For ZnCdP2S6 (single layer), we search for the biaxial strain in its plane that yields an effective hole mass of 0.73 mₑ, allowing a deviation of 0.01 mₑ. Each trial is a calculation with PBE in VASP 6.6.1. Runs can be made at -2, -1, 0, +1 and +2 %, but not at values in between or beyond these.

We begin at 0 %, where the calculation yields 0.71 mₑ. So far the value is below the target. To learn which way to go, we make a second run at +1 %, and it returns 0.73 mₑ. This lies within the tolerance of the target, so the search ends here.